We have 12 crystals that contain indium and want one with a Fermi velocity of 2.84 ×10⁵ m/s, give or take 0.40 ×10⁵ m/s. The Fermi velocity is calculated with rev-vdW-DF2, using VASP 6.6.1, for one crystal at a time.

From earlier calculations we already know the mean nearest-neighbour distance of every candidate. These values are collected in the following table.

\begin{tabular}{lr}
\hline
candidate & mean nearest-neighbour distance (Å) \\
\hline
InFePI (P4mm) & 2.5671 \\
InAg2Au (P4/mmm) & 2.9187 \\
In2CuAg (P4mm) & 2.8073 \\
InNiSi (I4mm) & 2.5516 \\
AlInPI (P4mm) & 2.7950 \\
InAuIN (R3m) & 2.5349 \\
InAuO2 (P4mm) & 2.2134 \\
In2PN (P-6m2) & 2.3023 \\
InBSbP (R3m) & 2.2477 \\
InCu (P4/nmm) & 2.6845 \\
TiInNi2 (Heusler) & 2.6338 \\
InCu2Au (P4/mmm) & 2.7499 \\
\hline
\end{tabular}

Earlier results for crystals that contain indium suggest a trend: a larger mean nearest-neighbour distance usually comes with a higher Fermi velocity. The choice of candidates follows this trend. The search starts at In2CuAg, and the Fermi velocity we obtain is 9.86 ×10⁵ m/s. The result is above the target, so the next candidate should have a smaller mean nearest-neighbour distance. We take In2PN, whose mean nearest-neighbour distance is 2.3023 Å, and get 2.24 ×10⁵ m/s. To bring the result up, we pick a crystal with a larger mean nearest-neighbour distance, namely InAuIN at 2.5349 Å. The calculation gives 2.62 ×10⁵ m/s. So this crystal fits the target within the tolerance, and we stop here.